## Which of the crystals that contain barium has the wanted volume per atom?

We looked for a crystal among 9 crystals that contain barium whose volume per atom is 20.4 Å³, with a tolerance of 0.8 Å³. Each candidate was calculated in turn with r2SCAN in the unnamed code. For every candidate the mean atomic mass is already known, and we list it here.

| candidate | structure | mean atomic mass (u) |
|---|---|---|
| BaAlGeH | P3m1 | 59 |
| BaS3 | P-42_1m | 58 |
| Ba2TeS | P4/mmm | 109 |
| Ba2SeS | P4/mmm | 96 |
| BaZnPF | P4/nmm | 63 |
| BaZrO3 | Pmm2 | 55 |
| BaF2 | fluorite | 58 |
| BaS | zinc blende | 85 |
| BaCaS2 | R-3m | 60 |

Earlier results for crystals that contain barium show that those with a higher mean atomic mass mostly have a larger volume per atom. We used this to guide which candidate to try.

First we calculated BaZrO3: 14.9 Å³.

That falls short of the target. Moving to a higher mean atomic mass, we tried BaZnPF at 63 u, which gives 20.4 Å³.

This crystal fits the target of 20.4 Å³, and the search ends after two runs.